Calculations with PBE in GPAW are used to find the thickness of a film with (010) faces at which ZnCdHgTe3 (Imm2) has an electron affinity of 3.96 eV. A deviation of up to 0.03 eV is accepted. Runs can only be done at 4.6, 6.9, 9.2 and 11.4 Å.

Starting at 9.2 Å, the calculation gives 4.04 eV. The value lies above the target. Since the direction is not yet known, a second run follows at 4.6 Å. It gives 3.65 eV. The target lies between the results at 4.6 Å and 9.2 Å, so the next run is at 6.9 Å, between them. It gives 3.94 eV. This result is close enough to the target, so no further run is needed.